At which share of Cl replaced by Br does the mean nearest-neighbour distance of AgCl (rock salt) reach 2.81 Å, within 0.01 Å? Calculations with PBEsol in VASP 6.6.1 answer the question. Calculations are available only at 0, 25, 50, 75 and 100 %.

Starting at 50 %, the result is 2.77 Å. Too low so far. A second run at 100 % is needed to see which way to go, and it gives 2.84 Å.

The last two runs, joined by a straight line, point to about 79 %. The nearest setting on offer is 75 %. It gives 2.81 Å. Since the value is now within the tolerance, no further runs are needed. The search took three runs in all.

The runs are listed here in the order in which they were made.

```
share replaced (%)  mean nearest-neighbour distance (Å)
50                                                 2.77
100                                                2.84
75                                                 2.81
```